The aim is to find the strain along [010] under uniaxial stress at which the minimum direct gap of Sn2SeS3 (Pmc2_1) reaches 1.501 eV, within 0.005 eV. This is determined by calculations with HSE06@PBE in GPAW. The crystal structures were relaxed beforehand with PBE+D3(BJ), a different method from the one used for these values. Runs are restricted to the settings -1.2, 0, +1.2 and +2.4 %.

The search begins at +2.4 %, where the result is 1.592 eV. At the limit of the range the value obtained was higher than required. The search therefore moves inward to +1.2 %, for which the calculation gives 1.565 eV. Drawing a straight line through the two latest results gives about -1.6 % for the target. The run is made at -1.2 %, the nearest available setting, and yields 1.498 eV. This result lies within the tolerance, and the search ended.